## Screening crystals of four elements for a target Young's modulus

The Young's modulus of 11 crystals of four elements is calculated one by one with GFN1-xTB (tblite 0.8.0) until one reaches 47.0 GPa within 0.6 GPa. Known values of volume per atom from previous calculations, per candidate:

```
candidate           volume per atom (Å³)
Al4GaAs4P (I-4)                     22.0
Al2Ga4SbP5 (Pm)                     22.8
B4SbAsP2 (Pmm2)                     13.3
Al3Ga3As2P4 (Pmm2)                  22.1
Ga2In3As4P (R3m)                    25.4
NbW3SeS7 (Pm)                       17.0
Al5AsP3N (Cm)                       19.4
Al2Ga2AsP3 (Amm2)                   22.0
Al4Ga2AsP5 (Cm)                     21.8
Al4SbAsP2 (I-42m)                   22.2
AlGa4As4P (Cm)                      23.2
```

Among crystals of four elements, those with a larger volume per atom have mostly had a lower Young's modulus in earlier results, so the search uses volume per atom as a guide. Run 1, AlGa4As4P: Young's modulus 76.5 GPa. Above target. The next candidate, Ga2In3As4P, has a larger volume per atom of 25.4 Å³ and returns 46.6 GPa. This crystal fits. No further candidates checked.